# Finding a target elastic constant C12 among crystals that contain thallium

Target: elastic constant C12 equal to 108.4 GPa within 4.0 GPa, among 13 crystals that contain thallium. Method MACE-MPA-0, code MACE, one candidate per run. The table lists the mean nearest-neighbour distance for each candidate, from previous calculations.

| candidate | mean nearest-neighbour distance (Å) |
|---|---|
| InTlTe2 (I4/mcm) | 3.0630 |
| Mn2GaTlNi4 (R-3m) | 2.4804 |
| La2TlCdAg4 (P4/mmm) | 3.1520 |
| GdZnTl (P6_3/mmc) | 2.9311 |
| TlCuSe2 (P-4m2) | 2.5196 |
| Na4Tl2SeC (R-3m) | 2.8759 |
| YTlO3 (R32) | 2.2453 |
| Zn3Tl2TeN2 (P6/mmm) | 2.3295 |
| YTlGe2N4 (I-4) | 2.0388 |
| Cs4TlCl5 (I4) | 3.3142 |
| LiTlSnSb2 (P-4m2) | 3.0044 |
| CsTlI2 (P4/mmm) | 3.8276 |
| GdTlTeSe (R3m) | 3.1064 |

The choice is guided by earlier results for crystals that contain thallium, where a larger mean nearest-neighbour distance mostly came with a lower elastic constant C12. Starting with TlCuSe2, the elastic constant C12 comes out as 26.7 GPa. Too low. Moving to a smaller mean nearest-neighbour distance, I ran YTlGe2N4 (mean nearest-neighbour distance 2.0388 Å) and got 106.8 GPa. That is close enough to 108.4 GPa to be within the tolerance, so this crystal is the one sought.